This entry tracks a search for the biaxial strain in the (0001) plane that brings the maximum zone-centre phonon frequency without LO shift of MgZn2SeS2 (P3m1) to 361 cm⁻¹, within 1 cm⁻¹, using PBE calculations in VASP. Bear in mind that we can only look at -3, -1.5, 0, +1.5 and +3 %, since those are the settings for which runs can be done here.

A first calculation at 0 % yields 344 cm⁻¹.

That is too low, and one run alone does not show which way to move, so a second run was made at −3 %. It gives 361 cm⁻¹. The search is finished: the result lies within the tolerance, reached in two runs.